# Strain along [100] under uniaxial stress as a control on the volume per atom of WMo3Te8 (Imm2)

The task: find the strain along [100] under uniaxial stress at which WMo3Te8 (Imm2) has a volume per atom of 25.008 Å³, within 0.020 Å³. We calculate with rev-vdW-DF2 in VASP. We treat the settings as a discrete list: -2.25, -1.5, -0.75 and 0 %. A run at any value outside this list is not possible.

A first calculation at 0 % gives 25.375 Å³. The last value is too high, and stretching a crystal usually gives it more volume. So we step to −1.5 %, where the calculation returns 25.149 Å³.

We fit a straight line to the last two runs and read off about −2.44 %. The run at −2.25 %, nearest to that, gives 25.020 Å³. The result matches 25.008 Å³ within the tolerance, which ends the search.